Tuning the volume per atom of HfCoSi (half-Heusler) by pressure

The question is at which pressure the volume per atom of HfCoSi (half-Heusler) reaches 15.43 Å³, within 0.04 Å³. I answer it with MACE-MPA-0 calculations in MACE. My calculations are restricted to the settings 0, 3, 6 and 12 GPa, so I cannot evaluate any value in between.

Run 1 is at 0 GPa. It gives 15.91 Å³. So far the value is too high. It is known that pressure lowers the volume per atom. I therefore choose 3 GPa as the next setting and obtain 15.67 Å³. The linear estimate from the last two runs is about 6.0 GPa. The closest setting is 6 GPa. It gives 15.44 Å³. This is within the tolerance, so I stop here.